Here we're looking for the biaxial strain in its plane that gives AlI3 (single layer) an ionisation energy of 6.55 eV, within 0.01 eV. The calculations are done with r2SCAN in VASP. Keep in mind that the choices are 0, +1, +2 and +3 %. We can't do a run at any other setting.

We start at 0 % and get 6.47 eV.

Too low on the first try, and that was at the end of the range, so there is nothing further in that direction. We go to +1 %, which comes out at 6.55 eV.

This is close enough to 6.55 eV, within the tolerance, so the search is done after two runs.